The question is at which share of Si replaced by Ge the volume per atom of Si3SnO8 (P2/m) reaches 9.483 Å³, within 0.070 Å³. It is answered by PBE calculations in the unnamed code. Only the settings 0, 33.3, 66.7 and 100 % can be used for the runs.

A starting run at 0 % yields 9.088 Å³. Too low a value was returned by the first run, made at an extreme setting. This left settings on a single side, of which 66.7 % was taken next. It gave 9.976 Å³. About 30 % is obtained as a linear estimate from the last two runs. 33.3 % is the nearest setting available, and 9.529 Å³ is found there. The target of 9.483 Å³ is reached within the tolerance. No further settings were tried.